A target mean nearest-neighbour distance among crystals of four elements

Which of 9 crystals of four elements has a mean nearest-neighbour distance of 2.440 Å, within 0.020 Å? The mean nearest-neighbour distance is calculated with PBE in VASP, one candidate at a time.

Known mean atomic mass of the candidates:

| candidate | mean atomic mass (u) |
|---|---|
| LaFeNO (P4/nmm) | 56.2 |
| MgZnCd2Se4 (I-4) | 78.8 |
| Hf2Ti2NbN5 (R3m) | 61.6 |
| In6As3P2N (P31m) | 82.5 |
| BaZrFe2O6 (R3) | 43.6 |
| ZrHf2CN2 (P-3m1) | 81.4 |
| HfTaV2N4 (P3m1) | 64.7 |
| Cs3NbAl2C3 (P-62m) | 64.6 |
| LaHf2CuO6 (P4/mmm) | 65.5 |

Earlier results for crystals of four elements show that those with a higher mean atomic mass mostly have a larger mean nearest-neighbour distance. This guides the choice of candidate.

For HfTaV2N4, the first candidate, the mean nearest-neighbour distance comes out as 2.135 Å. Since the value is too low, ZrHf2CN2 is tried next for its higher mean atomic mass of 81.4 u. It gives 2.295 Å. Below the target. In6As3P2N has a higher mean atomic mass, 82.5 u, and gives 2.445 Å. A match. Search finished after three runs.